## Looking through films that contain indium for a given ionisation energy

We're looking among 8 films that contain indium for one with an ionisation energy of 5.724 eV, give or take 0.030 eV. Each candidate is calculated with rev-vdW-DF2 in VASP 6.6.1, one after the other. The structures weren't relaxed again. They had been relaxed with PBE before. So before starting, here is the band gap of each candidate, as found in earlier calculations.

\begin{tabular}{lrrr}
\hline
candidate & crystal structure & film & band gap (eV) \\
\hline
AlIn2AsP2(11-20) & P3m1 & 10.4 Å & 1.10 \\
In2SbAs(100) & Pmn2\_1 & 9.1 Å & 0.65 \\
LiInTe2(110) & I-42d & 9.2 Å & 1.58 \\
InN(10-10) & wurtzite & 6.2 Å & 0.58 \\
In2CS(11-20) & R3m & 7.7 Å & 0.51 \\
InAs(11-20) & wurtzite & 8.7 Å & 0.89 \\
Sc2InN3(001) & Immm & 19.4 Å & 0.46 \\
In2O3(0001) & R-3c & 4.9 Å & 1.09 \\
\hline
\end{tabular}

The choice is guided by earlier results for films that contain indium, in which a larger band gap mostly came with a higher ionisation energy. First we calculate InN(10-10). The result is 5.445 eV. The value is below the target, so we move to In2SbAs(100), with its larger band gap of 0.65 eV. It gives 4.883 eV. The rule of thumb doesn't hold for In2SbAs(100): the result got further from the target, so other things matter besides the band gap. Since that's too low, we look for a larger band gap. For AlIn2AsP2(11-20) the band gap is 1.10 eV, and the result is 5.427 eV. Too low. We go to a larger band gap and take LiInTe2(110), whose band gap is 1.58 eV. That gives 5.742 eV. This is close enough to the target of 5.724 eV, so the search can stop with this crystal.